## Finding the biaxial strain in the (0001) plane at which Al2O3 (R-3c) reaches the wanted in-plane stress

The question here is at which biaxial strain in the (0001) plane the in-plane stress of Al2O3 (R-3c) reaches -11.4 GPa, within 1.0 GPa. I answered it with PBEsol calculations in VASP. I should say that runs are possible at -2, -1, +1 and +2 % and at nothing in between.

Starting at +2 %, the result was 10.6 GPa.

Up to now the value is too high. It is known that more stretching needs more tensile stress. Following that, the search moves on to +1 %, where the result is 5.5 GPa.

A straight line through the last two runs reaches the target at about -2.3 %. The nearest setting available is -2 %, which gave -12.1 GPa.

This result is close enough to -11.4 GPa, so no further runs are needed. The search took three runs in total.